We look for a crystal among 11 crystals of four elements whose effective electron mass is 0.356 mₑ, to within 0.010 mₑ. Candidates are calculated one by one with PBEsol in CP2K. The atomic positions and cell shapes were taken from a prior relaxation with r2SCAN. The band gap of each candidate is known from earlier calculations and is listed below.

```
candidate	structure	band gap (eV)
Rb2Au2ICl5	P1	0.6
Sr2ZrPbO6	I4/m	2.5
Rb2Au2I5Cl	Cm	0.6
CsAlBr2Cl2	R3m	0.8
HfSiGe2O8	Cmmm	2.2
Cs2TeICl5	I4mm	2.2
ZrHfSn2O8	Pm	2.9
KLaGeO4	P4/nmm	1.4
Zn2SiSnO6	P2_1/c	2.1
Lu2ScAlO6	I4/m	3.6
Hf2SiSnO8	Immm	2.6
```

Earlier results for crystals of four elements show that those with a larger band gap mostly have a larger effective electron mass. This guides the choice of the next candidate.

Starting with Rb2Au2I5Cl, we obtain 0.226 mₑ. Since the value falls short of the target, KLaGeO4 was taken next because of its larger band gap of 1.4 eV. The result is 0.354 mₑ. This crystal is the one the search was for. It took two runs to find it.